Goal of this workflow: among 11 crystals of space group P-3m1, find one whose formation energy is within 0.1000 eV/atom of -2.3379 eV/atom. The candidates are calculated one at a time in MACE at the MACE-MPA-0 level.

Earlier calculations give the mean nearest-neighbour distance of all candidates, collected in the following table.

| candidate | mean nearest-neighbour distance (Å) |
|---|---|
| ZrNbC2 | 2.3227 |
| Sr2NbBiTe6 | 3.0085 |
| Ba2SrSn3O9 | 2.2472 |
| La2YTi3O9 | 2.1132 |
| Na3Bi2PS6 | 2.7920 |
| Ba2SrCaNb2O9 | 2.1813 |
| Li2ScInO4 | 1.8959 |
| YbLaAl2O6 | 1.9593 |
| CoCu2Pd3Sn6 | 2.6574 |
| PdIr5 | 2.7125 |
| LaLuAl2O6 | 1.9512 |

Among crystals of space group P-3m1, a larger mean nearest-neighbour distance has mostly gone with a higher formation energy in earlier results, and the search uses this to choose candidates.

First up is Ba2SrCaNb2O9. The calculation gives a formation energy of -2.9253 eV/atom. The result is below the target. Next is ZrNbC2, whose mean nearest-neighbour distance is larger at 2.3227 Å, and it comes out at -0.2569 eV/atom. Going by a straight line through the last two points, the target should sit at a mean nearest-neighbour distance of about 2.2124 Å. The best match still available is Ba2SrSn3O9, with 2.2472 Å. Its result is -2.3306 eV/atom. This is the crystal we were looking for, and the search ends here.